We search 11 crystals that contain aluminium for a shear modulus of 25.4 GPa, with a tolerance of 3.0 GPa. Candidates are calculated one by one using PBE in the unnamed plane-wave code.

The following table gives the formation energy of the candidates, taken from earlier calculations.

| candidate | formation energy (eV/atom) |
|---|---|
| Sr4NbAlO8 (C2/m) | −2.9096 |
| Al7InAs2P6 (C2) | −0.5449 |
| Al2GaAs3 (Cmc2_1) | −0.4340 |
| Al2GaTlSb4 (P-4m2) | −0.0754 |
| Al2In4As5P (P1) | −0.3239 |
| AlGa4Sb5 (I-4m2) | −0.1616 |
| Al4As2S3 (P-6m2) | −0.4529 |
| Li3AlGa2O6 (C2/m) | −2.1927 |
| Al5Mo (P6_322) | −0.2447 |
| CaHfAl2O6 (P4/mmm) | −2.8679 |
| Al3GaIn2N6 (P1) | −0.7070 |

Earlier results for crystals that contain aluminium suggest a rule. Those with a higher formation energy mostly show a lower shear modulus, and this steers the choice. First we calculate Al2GaAs3: the shear modulus is 39.1 GPa. Since the value is above the target, the next choice is Al2GaTlSb4, whose formation energy is higher at −0.0754 eV/atom. The result is 23.6 GPa. This crystal is the one that was looked for, and the search ends.